The question here is which of 10 crystals that contain gallium has a volume per atom of 25.377 Å³, within 0.200 Å³. We calculate the volume per atom one candidate at a time, with PET-OMat-S+D3(BJ) in UPET. The following table gives the mean atomic mass of each candidate, known before the search starts.

<table>
<tr><th>candidate</th><th>structure</th><th>mean atomic mass (u)</th></tr>
<tr><td>Ga3InSe3S</td><td>P3m1</td><td>74.12</td></tr>
<tr><td>Ga3In2Sb5</td><td>I-4m2</td><td>104.76</td></tr>
<tr><td>AlGa4AsP4</td><td>Cm</td><td>50.47</td></tr>
<tr><td>GaInSeS</td><td>R3m</td><td>73.89</td></tr>
<tr><td>GaIn2P3</td><td>Cmc2_1</td><td>65.38</td></tr>
<tr><td>Ga3InS6</td><td>P1</td><td>51.63</td></tr>
<tr><td>Al3Ga2SbAs4</td><td>R3m</td><td>64.18</td></tr>
<tr><td>GaCuSeS</td><td>Cc</td><td>61.08</td></tr>
<tr><td>GaInP2</td><td>P-4m2</td><td>61.62</td></tr>
<tr><td>Al2GaN3</td><td>P-3m1</td><td>27.62</td></tr>
</table>

For crystals that contain gallium, earlier calculations suggest that mean atomic mass and volume per atom tend to rise together. The choice of the next candidate follows this trend.

The first candidate is Ga3InS6, and its volume per atom comes out at 22.252 Å³. Since we fell short, the next choice is GaInP2, with a higher mean atomic mass of 61.62 u. Its result is 22.776 Å³. That is too low, so we move to a crystal with a higher mean atomic mass: GaInSeS, at 73.89 u. It gives 25.309 Å³. Since the value is within the tolerance, this is the crystal the search was meant to find.